## Determination of the biaxial strain in the (010) plane at which SnSiO4 (P2) reaches a specified band gap

The following runs, performed with PBEsol in VASP, seek the biaxial strain in the (010) plane that brings the band gap of SnSiO4 (P2) to 2.10 eV, with a tolerance of 0.01 eV. Calculations are available only at the following settings: 0, +0.8, +1.6 and +2.4 %.

At 0 %, the initial calculation yields 2.18 eV.

At the extreme setting used first, the value was too high. This leaves only the settings on one side to be tried. The run at +0.8 % gives 2.14 eV.

From the last two runs, a linear estimate puts the target at about +1.60 %. Of the settings available, +1.6 % lies closest, and there the result is 2.10 eV.

This lies within the tolerance around the target of 2.10 eV, and the search ends after three runs.